The task is to find which of 9 crystals of space group R3c reaches a formation energy of -1.3664 eV/atom ±0.0800 eV/atom. Candidates are run one by one with LDA in GPAW 26.7.0. The volume per atom of every candidate is already known from previous calculations:

| candidate | volume per atom (Å³) |
|---|---|
| LiTaO3 | 10.221 |
| NaSbO3 | 11.081 |
| NaBiO3 | 12.694 |
| ZnSnO3 | 10.832 |
| AlInO3 | 9.940 |
| NaNbO3 | 11.436 |
| AlGaS3 | 17.208 |
| GaInS3 | 19.391 |
| NaTaO3 | 11.453 |

Earlier results for crystals of space group R3c show that a larger volume per atom mostly goes with a higher formation energy, which guides the choice here. I started with NaSbO3. Its formation energy comes out as -1.8836 eV/atom. Fell short. Next, NaBiO3, whose volume per atom is larger at 12.694 Å³, gives -1.4174 eV/atom. This crystal fits, so the search stops.